Which of 8 point defects in crystals that contain hafnium has a substitution energy of −1.33 eV, within 0.20 eV? To answer this, the substitution energy of one candidate after another is calculated with PBEsol in the unnamed plane-wave code. Previous calculations supply the change in volume per atom of all candidates, as shown in the table below.

| candidate | crystal structure | defect | change in volume (%) |
|---|---|---|---|
| Hf2TiN3 | P2_1/m | O-doped, cell of 24 atoms | 0.13 |
| HfCu2P2 | P-3m1 | Sc-doped, cell of 30 atoms | 0.13 |
| Zr4HfN4 | I4/m | Bi-doped, cell of 36 atoms | 1.62 |
| HfO2 | P4_2/nmc | Er-doped, cell of 24 atoms | 0.80 |
| ZrHfV4 | F-43m | W-doped, cell of 24 atoms | −1.54 |
| ZrHfN2 | P-6m2 | Mo-doped, cell of 36 atoms | −1.05 |
| Hf3TiN4 | C2/m | O-doped, cell of 48 atoms | 0.11 |
| HfN | NiAs type | Se-doped, cell of 48 atoms | 2.83 |

In earlier results for point defects in crystals that contain hafnium, candidates with a larger change in volume per atom have mostly had a higher substitution energy. This is used here to narrow the choice.

The search starts with O-doped Hf2TiN3. Its calculated substitution energy is −1.07 eV. As the result exceeds the target, we turn to a crystal with a smaller change in volume per atom, namely O-doped Hf3TiN4 (0.11 %), which yields −1.19 eV. This is the crystal the search was looking for, so no further candidates need to be checked.